## Finding the biaxial strain in the (0001) plane that gives CuSe (P6_3/mmc) the wanted strain normal to the plane

The task is to find the biaxial strain in the (0001) plane at which the strain normal to the plane of CuSe (P6_3/mmc) reaches -0.70 %, within 0.07 %. We answer this with PBEsol calculations in VASP 6.6.1. You can pick from -1.6, -0.8, +0.8 and +1.6 %, and no other settings are possible for the runs.

Starting at -0.8 %, we obtain 0.36 %.

A value that is too high has to be corrected, and because a crystal that is stretched in a plane usually gets thinner across it, the correction means going to +0.8 %. That run gives -0.35 %.

A linear estimate from the last two runs points to about +1.59 %. We take +1.6 %, the closest available setting, and get -0.67 %.

The result lies within the tolerance, which completes the search.